**Identifying a crystal with a given maximum zone-centre phonon frequency without LO shift among crystals of space group P-6m2**

We sought to identify which of 13 crystals of space group P-6m2 has a maximum zone-centre phonon frequency without LO shift of 393 cm⁻¹, to within 30 cm⁻¹, by calculating the maximum zone-centre phonon frequency without LO shift of one candidate at a time with MACE-MPA-0 in MACE.

The mean atomic mass of every candidate is known in advance and is given in the following table.

\begin{tabular}{lr}
\hline
candidate & mean atomic mass (u) \\
\hline
CoNiRu2 & 80 \\
HfTa8AlC6 & 108 \\
ZnAl2SnO6 & 33 \\
Fe3Mo3Sn2 & 87 \\
CaPbP & 93 \\
Na2LiSbO4 & 30 \\
In2Cu3Au & 103 \\
ErCo4Si & 72 \\
Y2GaInO6 & 46 \\
NiPd2RuGe2 & 86 \\
TiNbAlC & 45 \\
Zr2TaNbN4 & 64 \\
In3ICl2 & 90 \\
\hline
\end{tabular}

For crystals of space group P-6m2, previous calculations indicate that those with a higher mean atomic mass mostly have a lower maximum zone-centre phonon frequency without LO shift, and the next candidate was chosen on this basis.

1. Zr2TaNbN4 was calculated first, with a maximum zone-centre phonon frequency without LO shift of 623 cm⁻¹.
2. With the result above the target, the search moved to Fe3Mo3Sn2, whose mean atomic mass is higher at 87 u, and obtained 218 cm⁻¹.
3. Linear estimation from the two most recent results points to a mean atomic mass of about 77 u. Among the remaining crystals, CoNiRu2, with 80 u, is closest and gave 220 cm⁻¹.
4. With the result below the target, the search moved to ErCo4Si, whose mean atomic mass is lower at 72 u, and obtained 376 cm⁻¹.

This crystal thus satisfies the target of 393 cm⁻¹ and concludes the search.